# Finding the share of Se replaced by S that gives PbSe (rock salt) a chosen mean nearest-neighbour distance

Which share of Se replaced by S gives PbSe (rock salt) a mean nearest-neighbour distance of 2.955 Å? A result within 0.005 Å counts as a hit. Runs are made with PBEsol in Quantum ESPRESSO 7.5. Settings in between cannot be run. The allowed settings are 0, 25, 50, 75 and 100 %.

We begin with 50 %. This gives 3.003 Å.

We are above the target. With one run, the trend is unknown. The next run is at 100 % and gives 2.952 Å.

The tolerance is met. The search took two runs in total.